### A search among crystals of space group C2/c for a specified band gap

This brief records a search among 10 crystals of space group C2/c for a band gap of 2.5 eV (tolerance 0.2 eV). Each candidate is calculated in turn with VASP 6.6.1 at the r2SCAN level. The structures used here are those obtained from an earlier relaxation with PBE.

Known values of mean atomic mass for the candidates are listed in the following table.

```
candidate  mean atomic mass (u)
GeO2                       34.9
NaSbO2                     44.2
SiO2                       20.0
RbBiO2                     81.6
V2O5                       26.0
BiSbO4                     65.8
GaAuO3                     62.9
LiAuSe2                    90.5
MgH2SeO5                   20.6
CO2                        14.7
```

Previous calculations on crystals of space group C2/c show that a smaller band gap is mostly found together with a higher mean atomic mass. The next candidate is chosen with this in mind.

The first candidate is BiSbO4, with a band gap of 2.9 eV.

Being too high, the last result points to a higher mean atomic mass. RbBiO2, with 81.6 u, is calculated next and gives 2.5 eV.

Since the value is sufficiently close to the target of 2.5 eV, this is the crystal that was being looked for. The search required two runs.